**Screening of crystals of space group Imm2 by formation energy**

The formation energy was to come to -2.123 eV/atom, within 0.030 eV/atom, for one of 9 crystals of space group Imm2. The candidates were calculated singly with r2SCAN in the unnamed code. Values of the volume per atom from earlier calculations are given below for all candidates.

```
candidate       volume per atom (Å³)
InFe6Pb5                       20.19
Zn4CdTe4Se                     28.56
Cd4HgS5                        25.51
Na2LiLu3Rh3Sb3                 18.43
HfTa2Nb2C5                     11.41
Zn3TeSeS                       23.46
Ga5As2P3                       21.21
MgZn4S5                        20.16
CdSiO3                          9.75
```

The choice was guided by earlier results for crystals of space group Imm2, in which a larger volume per atom mostly went with a higher formation energy.

1. First, InFe6Pb5 was calculated: 0.264 eV/atom.
2. This was too high, so a crystal with a smaller volume per atom came next: CdSiO3, whose volume per atom was 9.75 Å³. It gave -2.112 eV/atom.

That result was within the tolerance, and the search among the crystals ended with this one.